**A search among crystals of space group Pmm2 for a given maximum atomic spin moment**

We ask which of 11 crystals of space group Pmm2 has a maximum atomic spin moment of 1.018 μB, within 0.090 μB, and calculate the maximum atomic spin moment one candidate at a time with PBEsol in VASP 6.6.1. From earlier calculations, the mean nearest-neighbour distance of each candidate is known:

| candidate | mean nearest-neighbour distance (Å) |
|---|---|
| MnCoPt6 | 2.69 |
| TaNbV2O8 | 1.86 |
| Fe2PdPt | 2.63 |
| MnFe3CoNi3 | 2.40 |
| Co4Ni5Cu3 | 2.45 |
| Mn3Co4Ni5 | 2.44 |
| TiSnPbC | 2.35 |
| ZrTiNb2O8 | 2.00 |
| Hf2NbVO8 | 2.01 |
| KTiSeO | 2.24 |
| CrFePdPt | 2.65 |

Earlier work on crystals of space group Pmm2 shows the maximum atomic spin moment mostly rising together with the mean nearest-neighbour distance, so candidates with a larger mean nearest-neighbour distance are expected to have a larger maximum atomic spin moment. Our first calculation, on KTiSeO, returns 0.799 μB. Since the value lies below the target, we choose a larger mean nearest-neighbour distance and calculate MnFe3CoNi3 (2.40 Å), which gives 2.935 μB. From a linear estimate, the target lies at a mean nearest-neighbour distance of about 2.26 Å. Among the candidates left, TiSnPbC is closest with 2.35 Å, giving 1.027 μB. The search therefore ends with this crystal after three runs.